Screening crystals that contain hafnium for a chosen minimum direct gap

Let's find a crystal among 8 crystals that contain hafnium whose minimum direct gap is 1.029 eV, within 0.100 eV. We run VASP 6.6.1 with OFR2 on one candidate at a time. Each candidate's mean nearest-neighbour distance is already known from earlier calculations, and the table collects them:

| candidate | structure | mean nearest-neighbour distance (Å) |
|---|---|---|
| HfSiO4 | I4_1/amd | 1.7106 |
| Hf4PdPt3Ge4 | P-43m | 2.6313 |
| HfO2 | Pca2_1 | 2.0518 |
| Ba2HfTiO6 | Fm-3m | 2.1689 |
| HfAlAu | half-Heusler | 2.6880 |
| HfS2 | Pca2_1 | 2.5063 |
| HfSe2 | Pca2_1 | 2.6237 |
| HfZn2SiO6 | R3 | 1.8610 |

To choose the next candidate, we lean on earlier results for crystals that contain hafnium, which show that those with a larger mean nearest-neighbour distance mostly have a smaller minimum direct gap. First up is HfAlAu, with a minimum direct gap of 0.865 eV. This is below the target. The next crystal is HfSe2, whose mean nearest-neighbour distance of 2.6237 Å is smaller. It gives 1.241 eV. A straight line through the last two results puts the target at a mean nearest-neighbour distance of about 2.6600 Å. Of the crystals left, Hf4PdPt3Ge4 comes closest with 2.6313 Å, and it gives 0.965 eV. That matches the target of 1.029 eV, and we can stop after three runs.